### Which biaxial strain in the (001) plane gives TiTaSi4 (F222) the volume per atom we want?

The task is to find the biaxial strain in the (001) plane at which TiTaSi4 (F222) has a volume per atom of 13.788 Å³, within 0.050 Å³. I use PBE in GPAW for the calculations. For this exercise, runs are possible at -4.5, -3, -1.5 and 0 % only.

My first run, at 0 %, gives 14.468 Å³. The value so far is too high. Since stretching a crystal usually gives it more volume, I know which side to search on, and I try -1.5 % next. It gives 14.123 Å³. By a straight line through the two most recent points, the target lies at about -3.0 %. At -3 %, the closest setting I can use, I get 13.784 Å³. This is within the tolerance of the target, so I stop here after three runs.